**Searching crystals of space group R-3m for a crystal with a wanted formation energy**

This search covers 12 crystals of space group R-3m and targets a formation energy of -0.793 eV/atom within 0.070 eV/atom. The formation energy is calculated for each candidate in turn, with r2SCAN in GPAW. We list the known mean atomic mass for each candidate here.

```
candidate   mean atomic mass (u)
NbV2B6                      28.8
Ca2BrN                      43.5
Cs2LiScCl6                  53.0
V3BiSb                      96.7
Li2HCl                      12.6
SrSn2As2                    95.0
LaNi2Si                     71.1
RbPt2S3                     95.3
AgAuBr2                    116.2
NaPF4                       21.7
Ga4Br7                      76.2
LaIr3                      178.9
```

In earlier results for crystals of space group R-3m, candidates with a higher mean atomic mass were mostly those with a higher formation energy. This informs which one we try next.

Our first calculation, for LaIr3, yields -0.580 eV/atom. To bring the value down, the search moves to a lower mean atomic mass and takes AgAuBr2 (116.2 u), which gives -0.227 eV/atom. The result for AgAuBr2 moved away from the target, against the rule of thumb, so the mean atomic mass is not all that counts. We continue the search. To bring the value down, the search moves to a lower mean atomic mass and takes Ga4Br7 (76.2 u), which gives -0.870 eV/atom. Since the value falls short, we try RbPt2S3, whose mean atomic mass is higher at 95.3 u. It gives -0.840 eV/atom. This crystal fits the search, and no further candidates need to be checked.